At which share of S replaced by Te does the lattice parameter b of Zn4CdSe2S3 (R3m) come to 3.943 Å, within 0.010 Å? I tried to answer this with LDA calculations in VASP 6.6.1. I could only run the calculations at 0, 16.7, 50, 83.3 and 100 %, so the answer has to come from those settings.

I started at 100 % and got 4.182 Å. At the edge of the available range, the first setting gives a value above the target. The search is thus restricted to one side. Setting 50 % is tried next and yields 4.038 Å.

A straight line through the last two runs reaches the target at about 17 %. The nearest setting available is 16.7 %, and it gives 3.944 Å. Since this is within the tolerance, there was no need for another run.